Locating the pressure at which SnGeSiC (Pmm2) reaches a target volume per atom

The aim is to find the pressure that brings the volume per atom of SnGeSiC (Pmm2) to 16.8 Å³, within 0.1 Å³. We answer this with PET-MAD-S 1.6 in UPET 0.3.1. The available settings are limited to 0, 4, 8, 12 and 16 GPa.

A first run at 0 GPa gives a value of 18.1 Å³. So far the result is too high. From physics, pressure lowers the volume per atom. This points to 4 GPa, and the run gives 17.4 Å³. From a straight line through the two most recent runs, the target lies at roughly 7.4 GPa. At 8 GPa, the closest available setting, we find 16.8 Å³. This lies within the tolerance of the target, and the search ends here.

All runs from the procedure above appear in the following table in the order we carried them out.

| pressure (GPa) | volume per atom (Å³) |
|---|---|
| 0 | 18.1 |
| 4 | 17.4 |
| 8 | 16.8 |